The search covers 8 films with (100) faces. For each candidate, GPAW 26.7.0 calculates the ionisation energy with HSE06@PBE. The target is 11.4 eV, with a tolerance of 0.1 eV. The crystal structures were relaxed beforehand with PBEsol. The following table lists the band gap of each candidate. These values come from earlier calculations.

| candidate | crystal structure | film | band gap (eV) |
|---|---|---|---|
| HfGeO4(100) | Cmmm | 13.1 Å | 2.934 |
| Mg2SiSnO6(100) | – | 10 Å, Sn at the surface | 4.177 |
| Na5Br2Cl3(100) | C2/m | 4.5 Å | 5.757 |
| GaIn2P3(100) | Imm2 | 4.0 Å | 2.459 |
| Al2Ga2P2NCl3(100) | – | 10 Å, N at the surface | 3.025 |
| Ga3As2P(100) | I-4m2 | 4.0 Å | 2.261 |
| Si3Ge(100) | Pmn2_1 | 3.9 Å, H-capped | 2.829 |
| MgF2(100) | rutile | 9.3 Å | 8.741 |

Earlier results for films with (100) faces show that those with a larger band gap mostly have a higher ionisation energy. This guides the choice of candidates.

The first calculation is for Na5Br2Cl3(100). The ionisation energy is 7.4 eV. The value falls short of the target. A crystal with a larger band gap is chosen next: MgF2(100), at 8.741 eV. It gives 11.4 eV. The sought crystal has been found. No further candidates are checked.